### Which of the crystals of space group R3m has the required minimum direct gap?

We are given 11 crystals of space group R3m and wish to find one whose minimum direct gap lies within 0.05 eV of 3.35 eV. The minimum direct gap is computed for a single candidate at a time, with r2SCAN in VASP. The crystal structures had been relaxed beforehand with PBE+D3(BJ).

Each candidate's mean atomic mass is available in advance, and the values are set out below.

| candidate | mean atomic mass (u) |
|---|---|
| AlBiO3 | 57 |
| SnPbP2 | 97 |
| InSbSe3 | 95 |
| Zr2SeS3 | 60 |
| GaSe | 74 |
| CdPbTe2 | 144 |
| SbAsTe2S | 97 |
| K4PbCS | 58 |
| LaAlO3 | 43 |
| ZrSeS | 67 |
| TiTeSe | 85 |

Earlier results for crystals of space group R3m show that those with a higher mean atomic mass mostly have a smaller minimum direct gap. We use this to guide the choice.

1. Starting with SbAsTe2S, the calculation gives 0.40 eV.
2. The result is below the target. The next candidate should have a lower mean atomic mass, and AlBiO3, at 57 u, gives 3.35 eV.

That matches the target of 3.35 eV, so this crystal is the one sought.